**Solution sheet: longitudinal speed of sound of crystals of space group P3m1**

The candidates are 14 crystals of space group P3m1. The goal is a longitudinal speed of sound of 3.299 km/s, within 0.200 km/s. We calculate the longitudinal speed of sound of one candidate after another, with SevenNet-0 in SevenNet 0.13.0. Earlier calculations provide the mean nearest-neighbour distance. The table shows it for each candidate.

| candidate | mean nearest-neighbour distance (Å) |
|---|---|
| In4As3P | 2.632 |
| LuYO3 | 2.249 |
| Mg2HgTe2Se | 2.757 |
| Y3Al2InN6 | 2.078 |
| TaNbN2 | 1.962 |
| TiNbWN3 | 2.132 |
| Al2In4Sb5P | 2.723 |
| NbVCN | 2.139 |
| AlCuTe2 | 2.579 |
| ZnCdO2 | 2.052 |
| VMo7N8 | 2.109 |
| ZnInNiAs | 2.494 |
| Al2GaN3 | 1.915 |
| Hg6TeSe5 | 2.724 |

We choose by mean nearest-neighbour distance. For crystals of space group P3m1, a larger mean nearest-neighbour distance has mostly gone with a lower longitudinal speed of sound.

First candidate: ZnInNiAs. Result: 3.705 km/s. The result is above the target. We pick a crystal with a larger mean nearest-neighbour distance. This is AlCuTe2, at 2.579 Å. It gives 3.679 km/s. That is too high. So a crystal with a larger mean nearest-neighbour distance is next: In4As3P, with 2.632 Å. It gives 3.635 km/s. Above the target. The next candidate, Al2In4Sb5P, has a larger mean nearest-neighbour distance of 2.723 Å. It gives 3.464 km/s. So this is the crystal we wanted. It meets 3.299 km/s.